# Looking for a target mean nearest-neighbour distance among crystals that contain copper

The question here is which of 11 crystals that contain copper has a mean nearest-neighbour distance of 2.74 Å, within 0.03 Å. We calculate the mean nearest-neighbour distance for one candidate at a time with MACE-MPA-0 in MACE 0.3.16. We already have the mean atomic mass for each candidate, so we list it here:

| candidate | structure | mean atomic mass (u) |
|---|---|---|
| CoNi2Cu2 | R3m | 60.68 |
| NaCuCl2 | P3m1 | 39.36 |
| In8CuAu | C222 | 117.91 |
| NiCu2 | fluorite | 61.93 |
| NbCuO3 | C2/m | 40.89 |
| InNi2Cu | P4/mmm | 73.94 |
| Mg14MnCuO16 | P4/mmm | 22.34 |
| NaLiCu2O4 | P-1 | 27.63 |
| CuAg2Sn3 | P6_3/mmc | 105.90 |
| Al8Cu3Ir | C2 | 49.89 |
| RbCuAgBr4 | P4/nmm | 82.36 |

In earlier results for crystals that contain copper, the crystals with a larger mean nearest-neighbour distance were mostly the ones with a higher mean atomic mass, so we use the mean atomic mass to guide the search.

Our first calculation is for NiCu2. The result is 2.39 Å.

The result is below the target, so we move to a higher mean atomic mass and try CuAg2Sn3, at 105.90 u. It gives 2.75 Å.

The result falls inside the tolerance, so this crystal is the one we were after.